Which of the crystals of three elements has the wanted mean nearest-neighbour distance

Target: a mean nearest-neighbour distance of 1.4940 Å, within 0.0500 Å. Candidates: 13 crystals of three elements. Each is calculated in turn with LDA, using Quantum ESPRESSO.

For all candidates, the mean atomic mass is already available:

| candidate | mean atomic mass (u) |
|---|---|
| Hf3Ge3N8 (C2) | 61.82 |
| TiNiGe (half-Heusler) | 59.73 |
| TiV3N4 (Pm-3m) | 32.09 |
| CdCN2 (R-3m) | 38.11 |
| PdPtSi (half-Heusler) | 109.86 |
| W2MoSi6 (C222) | 70.24 |
| NbBrN (P-3m1) | 62.27 |
| BaRh2P2 (I4/mmm) | 81.02 |
| MgAgSb (half-Heusler) | 84.64 |
| BaSeS (Cc) | 82.79 |
| BaHF (half-Heusler) | 52.45 |
| TiAlRu2 (Heusler) | 69.25 |
| GaBO3 (R-3c) | 25.71 |

Earlier results for crystals of three elements show that those with a higher mean atomic mass mostly have a larger mean nearest-neighbour distance. This guides the choice.

W2MoSi6 is calculated first and gives 2.5403 Å. To lower the result, the next crystal has a lower mean atomic mass: GaBO3, 25.71 u, giving 1.4932 Å. With this result the target 1.4940 Å is met, and this crystal is the answer.